### Which biaxial strain in the (001) plane gives Ba2NbFeO6 (P4/mmm) the wanted density

Runs with PBEsol in VASP determine at which biaxial strain in the (001) plane the density of Ba2NbFeO6 (P4/mmm) equals 6.486 g/cm³, within 0.008 g/cm³. Only the settings 0, +0.8, +1.6 and +2.4 % are available for runs.

The first run, at 0 %, gives 6.542 g/cm³. The current result is too high, and stretching a crystal usually lowers its density. The next run therefore uses +0.8 % and yields 6.489 g/cm³. This lies within the tolerance of the target, so the search ends here.